# Selecting from crystals that contain bismuth by effective hole mass

The question is which of 15 crystals that contain bismuth comes within 0.09 mₑ of an effective hole mass of 6.66 mₑ. Calculations with PBEsol in VASP check one candidate at a time.

Each candidate already has a calculated band gap. The values are these:

```
candidate      structure  band gap (eV)
Sc3BiO6              R32           3.14
AuBiTe2O8             P2           0.93
Ca8Bi3SbO2          Amm2           0.76
Ca8BiAs3O2          Amm2           1.07
NaLiVBiO6             R3           1.12
Ta2BiPS4O4            Cm           2.09
Rb2AgBiCl6         Fm-3m           1.57
Ba4BiPO             I4mm           0.47
Ta2AgBiO7         P4/mmm           1.62
K4AgAuBi2           C2/m           0.94
ScAlBi2O6           I4/m           1.15
Li4TaNb2BiO12         R3           1.95
NbBiO4              Cmmm           1.35
Mg3BiH3            Pm-3m           1.03
Ta2Fe2BiSb         P-4m2           0.83
```

In crystals that contain bismuth, a larger band gap usually comes with a larger effective hole mass, according to earlier results. The search relies on this.

The candidate Li4TaNb2BiO12 goes first and gives 2.49 mₑ. The value is too low. Next comes Sc3BiO6, with a larger band gap of 3.14 eV, and it gives 6.67 mₑ. This crystal is the one the search looks for, and the search ends after two runs.